This section determines which share of Mg replaced by Ba brings the lattice parameter a of MgO (rock salt) to 5.06 Å within 0.06 Å, using PBEsol in VASP 6.6.1. Calculations are available only at 0, 25, 50, 75 and 100 %.

A first calculation at 100 % yields 5.49 Å.

A value that is too high at the extreme setting of the range leaves only one direction open. The search continued with 75 % and obtained 5.31 Å.

A straight line through the last two runs reaches the target at about 40 %. The nearest available setting is 50 %, which gives 5.08 Å.

This satisfies the tolerance around the target 5.06 Å, and the search concludes after three runs.